## Search among crystals of two elements for a set transverse speed of sound

The aim is to find, among 11 crystals of two elements, one with a transverse speed of sound of 3.259 km/s to within 0.070 km/s. Each candidate is calculated in turn with PET-OMAD-S in UPET 0.3.1. Below is the mean nearest-neighbour distance of each candidate, as obtained in earlier calculations.

```
candidate    structure  mean nearest-neighbour distance (Å)
OsRe7            P-6m2                                 2.72
VW2               Fmmm                                 2.63
PtP2              Pa-3                                 2.25
AlAg          I4_1/amd                                 2.81
AgTe3            Im-3m                                 3.01
CdS          rock salt                                 2.70
ScRh3       Cu3Au type                                 2.74
LaNi2      cubic Laves                                 2.70
VN           rock salt                                 2.04
Ta3B2           P4/mbm                                 2.23
Ta7W             Im-3m                                 2.82
```

The choice is guided by earlier results for crystals of two elements: where the mean nearest-neighbour distance is larger, the transverse speed of sound is mostly lower.

First, ScRh3: the result is 2.850 km/s. Too low. The next choice is VW2, whose mean nearest-neighbour distance of 2.63 Å is smaller, and its result is 2.487 km/s. Contrary to the rule of thumb, the result for VW2 is further from the target. So the mean nearest-neighbour distance does not fully determine the outcome. The search goes on. Since the value is below the target, we turn to PtP2, with a smaller mean nearest-neighbour distance of 2.25 Å. It returns 3.270 km/s. The result is close enough to 3.259 km/s, and this crystal completes the search.